I searched for the strain along [0001] under uniaxial stress that gave MgZrBi2 (R-3m) a Fermi velocity of 5.259 ×10⁵ m/s within 0.008 ×10⁵ m/s, calculating each setting with r2SCAN in VASP. The crystal structures had been relaxed with PBEsol before these calculations. I was limited to runs at -1, -0.5, 0, +0.5 and +1 %, so no intermediate settings were tried.

Starting at 0 %, I got 5.302 ×10⁵ m/s. The value was above the target, but a single run gave no direction, so I tried +0.5 % as well. That gave 5.258 ×10⁵ m/s. With that run inside the tolerance, the search was complete after two runs. Between the runs, an interpolation put the exact value of 5.259 ×10⁵ m/s at around +0.489 %.